**Crystals of two elements: locating a target bulk modulus**

Given 11 crystals of two elements, we look for one whose bulk modulus equals 64.03 GPa within 7.00 GPa, calculating candidates one by one with r2SCAN+rVV10 in the unnamed code.

The table lists the volume per atom of every candidate, taken from earlier calculations.

```
candidate    structure  volume per atom (Å³)
BP         zinc blende                 11.63
SnTe         rock salt                 31.71
BAs        zinc blende                 13.61
SiSn              Imm2                 28.35
CaPd5           P6/mmm                 17.65
PbBr2             P3m1                 35.12
FeCo3       Cu3Au type                 10.95
CdI2            P6_3mc                 35.90
WS2           P6_3/mmc                 18.12
AuPd3       Cu3Au type                 15.31
WTe2          P6_3/mmc                 25.69
```

In earlier results for crystals of two elements, crystals with a larger volume per atom mostly have a lower bulk modulus. This rule, which applies to crystals of two elements, directs the search.

1. A first calculation, for PbBr2, yields a bulk modulus of 16.19 GPa.
2. The result is below target, so a smaller volume per atom is called for. SiSn has 28.35 Å³ and comes out at 59.92 GPa.

The condition is satisfied, and the search is complete after two runs.